## Tuning the transverse strain of AsI3 (R-3) by strain along [1-100] under uniaxial stress

AsI3 (R-3), transverse strain. Want 0.193 %, within 0.040 %. Will scan strain along [1-100] under uniaxial stress. rev-vdW-DF2 calculations in VASP. We can compute at -1.6, -0.8, +0.8 and +1.6 % and at no other settings.

At -1.6 % the value is 0.367 %. So far the value is too high. We know that a crystal that is stretched in one direction usually shrinks across it. That points to -0.8 %, which gives 0.182 %.

That is within the tolerance. We stop here. Interpolated: 0.193 % exactly at about -0.848 %.